## Screening crystals that contain caesium for a crystal with a given minimum direct gap

Among 9 crystals that contain caesium, we look for a minimum direct gap of 1.37 eV, within 0.10 eV, by computing one candidate at a time with HSE06@PBE in GPAW 26.7.0. A preceding relaxation with r2SCAN provides the crystal structures used here.

For every candidate, the mean atomic mass is already known and appears in the table below.

```
candidate,structure,mean atomic mass (u)
CsLaS2,R-3m,83.98
CsPbF3,R3c,79.42
Cs2K3AgTeO2,P-4m2,72.29
Cs3BiCl6,Fm-3m,82.04
CsPt2S3,R-3m,103.21
Cs2PtI6,Fm-3m,135.81
Cs2KInI6,Fm-3m,118.11
Cs2RbBiH6,Fm-3m,56.63
CsGeIBr2,Amm2,98.45
```

The choice of candidates follows a trend seen in earlier results for crystals that contain caesium. In these, a higher mean atomic mass usually comes with a smaller minimum direct gap.

The first candidate is CsPt2S3, whose minimum direct gap comes out at 2.23 eV. To bring the value down, we move to Cs2KInI6, which has a higher mean atomic mass (118.11 u). Its result is 2.14 eV. This is too high, so we turn to a crystal with a higher mean atomic mass: Cs2PtI6, with a mean atomic mass of 135.81 u, gives 1.30 eV. This makes it the crystal sought, and the search stops here.